We look for the thickness of a film with (001) faces at which the electron affinity of BaCl2 (Pnma) equals 2.036 eV, allowing a tolerance of 0.020 eV. The answer comes from calculations with rev-vdW-DF2 in VASP. The crystal structures were relaxed beforehand with r2SCAN, a different method from the one used for the values here. The runs were limited to 4.7, 9.4, 14 and 18.7 Å, and any answer has to be chosen from among these settings.

The search starts at 18.7 Å, and the value there is 1.891 eV.

Run one used an extreme setting and fell short of the target. With only one direction left to try, 14 Å came next and gave 1.938 eV.

Going on in the same direction, the next calculation is at 9.4 Å. It gives 2.037 eV.

This meets the target within the tolerance, and the search stops after three runs.